We want the strain along [111] under uniaxial stress at which Si3SnC4 (P-43m) has a volume per atom of 11.898 Å³, to within 0.010 Å³. To find it we run PBEsol in CP2K 2026.2 at several settings. Calculations can be done at -1.6, -0.8, 0, +0.8 and +1.6 %, and at no other setting.

The first run, at +0.8 %, gives 11.829 Å³. Our last value was too low, and since stretching a crystal usually gives it more volume, we know where to look next. The run at +1.6 % gives 11.902 Å³. The result lies within the tolerance, and we stop the search at this point.